### The search for a given formation energy among crystals that contain barium

This section searches 9 crystals that contain barium for one whose formation energy equals −0.743 eV/atom, allowing a deviation of 0.100 eV/atom. Each candidate is calculated separately in GPAW with LDA.

Previous calculations have established the mean nearest-neighbour distance of each candidate. The table below presents these values.

```
candidate,mean nearest-neighbour distance (Å)
BaPd (Cmcm),2.99
BaLiAs (P6_3/mmc),2.88
BaSr2Zn3O6 (C2),2.03
BaSrHf2O6 (Amm2),2.21
BaAuAs (P-6m2),2.86
BaCaZr2O6 (P4/mmm),2.20
Ba2TiPbO6 (Fm-3m),2.15
BaSrHfTiO6 (F-43m),2.14
BaCaH4 (P-6m2),2.43
```

Earlier results for crystals that contain barium show that those with a larger mean nearest-neighbour distance mostly also have a higher formation energy. This tendency guides the choice of candidates here. The search begins with BaCaZr2O6, for which the calculation gives −3.593 eV/atom. Since the result falls short of the target, the next candidate is chosen with a larger mean nearest-neighbour distance. This is BaPd, with a mean nearest-neighbour distance of 2.99 Å, and its calculation yields −0.497 eV/atom. Drawing a straight line through the two most recent results, the target corresponds to a mean nearest-neighbour distance of roughly 2.93 Å. Among the candidates left, BaLiAs, with 2.88 Å, lies closest, and its calculation gives −1.019 eV/atom. Judging from the results and the rule that guided the search, the wanted crystal should have a mean nearest-neighbour distance between 2.88 Å and 2.99 Å. Since no untried candidate falls in this range, the search stops at this point. In all, three runs were made. The closest was BaPd, at −0.497 eV/atom, compared with a target of −0.743 eV/atom.